The goal is a lattice parameter a of 4.41 Å, within 0.01 Å, for ScN (rock salt). The setting to adjust is the pressure, and each run uses rSCAN in VASP. You may choose from 0, 5, 10, 15 and 20 GPa, and no other settings are possible.

We start at 0 GPa and obtain 4.50 Å. So far the result is too high, and it is known that pressure usually shortens the lattice parameters. The search therefore continues with 5 GPa and obtains 4.47 Å. The last two runs, joined by a straight line, point to about 15.0 GPa. At 15 GPa, the nearest setting available, the result is 4.41 Å. That is close enough to 4.41 Å to lie within the tolerance, so the search stops after three runs.

The table below lists every run described above, in the order in which they were made.

```
pressure (GPa),a (Å)
0,4.50
5,4.47
15,4.41
```